Target: density of states near the Fermi level of 0.83 states/eV per atom for TiAg (P4/nmm), within 0.02 states/eV per atom. Setting to vary: thickness of a film with (100) faces. Calculations with PBE in GPAW. Settings are limited to 5.8, 7.3, 8.7 and 10.2 Å. Other values cannot be run.

Started at 7.3 Å. Result: 0.99 states/eV per atom. Too high. One run does not show which way to go. Second run at 5.8 Å: 1.13 states/eV per atom. Wrong way. Tried the other side, at 8.7 Å: 0.91 states/eV per atom. Still short of target. Pushed on to 10.2 Å. Result is 0.82 states/eV per atom. Result at 10.2 Å is 0.82 states/eV per atom. That meets 0.83 states/eV per atom. Stopping here.

Full list of runs, in sequence:

```
thickness (Å)  DOS within 0.2 eV of the Fermi level (states/eV per atom)
7.3                                                                 0.99
5.8                                                                 1.13
8.7                                                                 0.91
10.2                                                                0.82
```